r2SCAN calculations in VASP 6.6.1 are run on 11 crystals of space group Pnma, one at a time, until one shows a minimum direct gap of 4.994 eV within 0.100 eV.

The table lists the formation energy of each candidate, taken from earlier calculations.

```
candidate  formation energy (eV/atom)
AlPO4                           -2.86
CaInBr3                         -1.80
CsBaBr3                         -2.45
ScGaO3                          -2.95
Ca2Ge                           -0.72
PbF2                            -2.58
TlPbBr3                         -1.16
NaSbO3                          -1.81
GaPO4                           -2.33
CsGeI3                          -1.06
GaSnBO4                         -2.12
```

In earlier results on crystals of space group Pnma, the minimum direct gap was mostly smaller for those with a higher formation energy. This trend guides the choice.

We begin with NaSbO3. Its minimum direct gap comes out as 2.065 eV. Since the value falls short of the target, we pick ScGaO3, with a lower formation energy of -2.95 eV/atom. Its result is 5.105 eV. A straight line through the last two results puts the target at a formation energy of about -2.91 eV/atom. Of the remaining candidates, AlPO4 comes nearest (-2.86 eV/atom) and gives 6.617 eV. The rule of thumb fails for AlPO4, whose result is further from the target. Since the formation energy does not tell the whole story, the search continues. Since the value exceeds the target, we pick GaPO4, with a higher formation energy of -2.33 eV/atom. Its result is 4.702 eV. The last two results, joined by a straight line, point to a formation energy of roughly -2.41 eV/atom. Among those left, CsBaBr3 is closest at -2.45 eV/atom, and its result is 5.017 eV. This crystal is the match, and the search concludes.